Adjusting biaxial strain in the (0001) plane to obtain a given volume per atom for GeBi4Te7 (P-3m1)

The aim is to find, by calculation with rev-vdW-DF2 in VASP, the biaxial strain in the (0001) plane for which the volume per atom of GeBi4Te7 (P-3m1) equals 33.35 Å³ within 0.04 Å³. Calculations are available at 0, +1, +2 and +3 % and at no other settings.

Starting at +1 % gives a value of 33.64 Å³. It is known that stretching a crystal usually gives it more volume. Given a value that is too high, the search turns to 0 %, where the result is 33.35 Å³. Here the result agrees with the target of 33.35 Å³ to within the tolerance, and the search closes after two runs.